We searched for the share of F replaced by Br that brings the band gap of NaF (rock salt) to 6.13 eV within 0.10 eV, using PBE in GPAW. We can run at 0, 25, 50, 75 and 100 % and at no other setting.

Starting at 75 %, we obtain 4.18 eV. This falls short of the target, but a single run cannot show the direction. At 50 %, the second run yields 4.48 eV. The last step went the right way but not far enough, so the next run is at 0 %. It gives 6.12 eV. That is within tolerance, so no further run is needed. The search took three runs.